# Cr4AlCuSe8 (F-43m) and the strain along [110] under uniaxial stress needed for a target mean nearest-neighbour distance

At which strain along [110] under uniaxial stress does the mean nearest-neighbour distance of Cr4AlCuSe8 (F-43m) reach 2.4548 Å, within 0.0007 Å? Calculations with PET-OMat-S in UPET 0.3.1 answer this. Only the settings -2, -1, 0, +1 and +2 % are available for calculation.

We start at +1 % and obtain 2.4573 Å. So far the result is too high, and physics points the way: stretching a crystal usually moves its atoms apart. The search therefore tries −1 % and obtains 2.4503 Å. Drawing a straight line through the two latest points puts the target near +0.3 %. At 0 %, the nearest setting we can use, the value is 2.4546 Å. That meets the target of 2.4548 Å within the tolerance, so no further runs are needed.